Matching a target band gap within crystals that contain phosphorus

The task is to find, among 12 crystals that contain phosphorus, one with a band gap of 0.465 eV within 0.060 eV. Each candidate is calculated in turn with WC in Quantum ESPRESSO. The crystal structures were relaxed beforehand with another method, PBEsol.

Known in advance is the mean atomic mass of every candidate:

```
candidate	mean atomic mass (u)
GaP (zinc blende)	50.35
In2PN (P3m1)	68.66
GaIn3P4 (Amm2)	67.26
Al3As2P (Imm2)	43.63
Al2SbP (R3m)	51.67
GaIn3Sb2P2 (Amm2)	89.96
Al2BSbP2 (P3m1)	41.41
BaNi2AsP (I4mm)	72.12
Rb4ZnP2 (R-3m)	67.03
AlP (zinc blende)	28.98
Sr4Mg2P3Cl3 (C2/m)	49.86
Al3As2P (Cc)	43.63
```

Earlier results for crystals that contain phosphorus show that those with a higher mean atomic mass mostly have a smaller band gap. This guides the choice of the next candidate.

Candidate one, GaP, has a band gap of 1.427 eV.

To bring the value down, BaNi2AsP is taken next, since its mean atomic mass is higher (72.12 u). The result is 0.000 eV.

Next comes Rb4ZnP2, whose mean atomic mass of 67.03 u is nearest to 65.03 u, where a straight line through the last two results reaches the target. It gives 0.798 eV.

Drawing a straight line through the last two results gives a mean atomic mass of about 69.15 u for the target. Next, then, is In2PN (68.66 u), with 0.000 eV.

That is too low, so a crystal with a lower mean atomic mass comes next: GaIn3P4, with a mean atomic mass of 67.26 u. It gives 0.479 eV.

Match found. The search is complete after five runs.